Among 12 crystals of space group R3m, one with a volume per atom of 25.9 Å³, within 0.5 Å³, was sought. Candidates were calculated one after another with PBEsol in VASP 6.6.1.

Each candidate's mean atomic mass was available in advance and is tabulated here.

| candidate | mean atomic mass (u) |
|---|---|
| Zn3HgTe4 | 113.4 |
| Zn2AlInP2S2 | 49.8 |
| BaSrNF | 64.5 |
| ZrTaC | 94.7 |
| CoSnSb2 | 105.3 |
| YScAl2N4 | 30.5 |
| MgAlGa3CdS8 | 45.0 |
| CdHgS2 | 94.3 |
| Ti2Si3Sn2C3 | 45.3 |
| In5SbAsP3 | 86.4 |
| MgSnTeC | 70.7 |
| Al3Ga2Sb4P | 73.8 |

For crystals of space group R3m, earlier results indicated that the volume per atom was mostly larger when the mean atomic mass was higher. Candidates were picked on that basis.

For YScAl2N4, the first candidate, the result was 10.5 Å³. The result lay below the target. The next candidate, ZrTaC, had a higher mean atomic mass (94.7 u) and gave 15.1 Å³. Since the value fell short of the target, Zn3HgTe4 was chosen for its higher mean atomic mass of 113.4 u. Its result was 29.5 Å³. Linear estimate of the mean atomic mass at the target: about 108.7 u. Nearest remaining candidate: CoSnSb2 (105.3 u). Result: 27.2 Å³. Across four runs, the closest result was 27.2 Å³, obtained for CoSnSb2. The search rule and these results indicated that the wanted crystal should have a mean atomic mass between 94.7 u and 105.3 u. None of the untried candidates fell between these values, so the search ended without a match.